The question is at which pressure the density of MgZnF4 (I4_1/amd) comes to 4.57 g/cm³, within 0.01 g/cm³. It is settled by PBE calculations run in GPAW. Possible settings: 0, 2.5, 5 and 7.5 GPa only.

The first run, at 0 GPa, gives 4.31 g/cm³. Pressure raises the density. With the current value too low, that points to 5 GPa, which gives 4.49 g/cm³.

A straight line through the last two runs reaches the target at about 7.2 GPa. The nearest available setting is 7.5 GPa, which gives 4.57 g/cm³. This is within the tolerance, so the search ends.

Full run list, in order:

| pressure (GPa) | density (g/cm³) |
|---|---|
| 0 | 4.31 |
| 5 | 4.49 |
| 7.5 | 4.57 |